Among 15 crystals of three elements, we look for a volume per atom of 12.1 Å³, within 0.7 Å³. Calculations with r2SCAN in VASP handle one candidate at a time.

For every candidate, the mean atomic mass is already known:

```
candidate         structure  mean atomic mass (u)
NaFe2P2               P-3m1                  39.3
KY3F10                Fm-3m                  35.4
NaCaI3     cubic perovskite                  88.8
Y2CF2                 P-3m1                  45.6
BeSnSb2                P3m1                  92.8
Co3SbS4               I-42m                  53.3
SrMg3O4              I4/mmm                  28.1
Ga3AlAs4               Amm2                  67.0
ZnSiP2                I-42d                  38.9
GaAl3As4               Amm2                  56.3
InH3O3                  R-3                  23.7
CuSF4                I4/mcm                  28.6
NaZnCl3    cubic perovskite                  38.9
LaRuSi3                I4mm                  64.8
Ga3AlN4                  P1                  36.5
```

Earlier results for crystals of three elements show a pattern. Those with a higher mean atomic mass mostly have a larger volume per atom. That helps steer the search.

First up is GaAl3As4, with a result of 22.9 Å³. That is too high, so the next candidate should have a lower mean atomic mass. The choice is CuSF4, whose mean atomic mass is 28.6 u. It gives 11.8 Å³. This crystal is the one the search was looking for.